## Search among crystals of space group P4/mmm that contain zinc for a target Young's modulus

We searched 10 crystals of space group P4/mmm that contain zinc for one with a Young's modulus of 125.2 GPa (within 5.0 GPa). Candidates were calculated one after another with PET-OMat-S in UPET.

Each candidate's volume per atom had been calculated earlier. These values are given below.

```
candidate   volume per atom (Å³)
Mg6Zn2GaN                 20.757
La2ZnSiO6                 11.547
ZnPbS2                    22.462
ZnNi                      12.014
ZnAgPt2                   15.581
Y2ZnPdSn4                 23.027
Ti3Zn5                    15.321
Zn2Ru4GeSn                14.607
ZnFeCo2                   11.651
Zn2Fe3Ni5                 11.555
```

Among crystals of space group P4/mmm that contain zinc, a larger volume per atom had mostly gone with a lower Young's modulus in earlier results, and we chose candidates accordingly. A first calculation for La2ZnSiO6 gave 215.4 GPa. The value was above the target. We moved to a larger volume per atom and took Mg6Zn2GaN (20.757 Å³), which gave 41.5 GPa. A straight line through the last two results put the target at a volume per atom of about 16.324 Å³. The nearest remaining candidate was ZnAgPt2 (15.581 Å³), which gave 128.9 GPa. This crystal met 125.2 GPa, which ended the search after three runs.